### A screen of crystals of three elements for a chosen volume per atom

Which of 15 crystals of three elements has a volume per atom of 16.2 Å³, within 0.6 Å³? We calculate the volume per atom one candidate at a time with PET-MAD-S 1.6 in UPET.

Below, every candidate appears with its known mean atomic mass.

```
candidate,structure,mean atomic mass (u)
ZrHfH4,Fd-3m,45.62
Sc3In2N5,I4/mmm,43.45
W2MoO9,P4/mmm,50.64
VZn2Al,P4/mmm,52.17
MgZnO2,Pc,30.42
Ta2GeSn,P3m1,138.31
Nb4W3Mo,Pm,127.39
TaNb2P3,I4/mmm,76.61
In2BAs3,I-4m2,77.54
RbBr2F,P4/mmm,66.07
Ti4SiC3,P6_3/mmc,31.95
B3SbAs2,Cm,50.67
SiGe5P8,Pm,45.64
GaIn3As4,Cm,89.23
Y2ZnCu,Heusler,76.68
```

Earlier results for crystals of three elements show that those with a higher mean atomic mass mostly have a larger volume per atom. This guides the choice of candidates.

1. First up is Ta2GeSn: 22.5 Å³.
2. With the result too high, we turn to GaIn3As4, which has a lower mean atomic mass (89.23 u). Result: 27.0 Å³.
3. Contrary to the rule of thumb, GaIn3As4 moved further from the target. Mean atomic mass alone does not decide the outcome, and we carry on. With the result too high, we turn to Ti4SiC3, which has a lower mean atomic mass (31.95 u). Result: 11.6 Å³.
4. A straight line through the last two results puts the target at a mean atomic mass of about 49.06 u. Of the candidates left, W2MoO9 comes nearest with 50.64 u, and it gives 13.7 Å³.
5. The linear estimate from the last two results is a mean atomic mass of about 72.89 u. TaNb2P3, with 76.61 u, is nearest among those left and gives 16.5 Å³.

That matches the target of 16.2 Å³, and the search among crystals stops here.